**Which biaxial strain in the (001) plane brings TiNiSi2 (P4/mmm) to the wanted density**

I searched for the biaxial strain in the (001) plane at which the density of TiNiSi2 (P4/mmm) is 5.32 g/cm³, give or take 0.02 g/cm³, using PBEsol in GPAW. For the setting itself, the options are limited to -3, -1.5, 0, +1.5 and +3 %.

The first run, at 0 %, gave 5.41 g/cm³. With the current value too high, and given that stretching a crystal usually lowers its density, the sensible next step was +1.5 %. It produced 5.32 g/cm³. This lands close enough to the target of 5.32 g/cm³, and the search ended after two runs.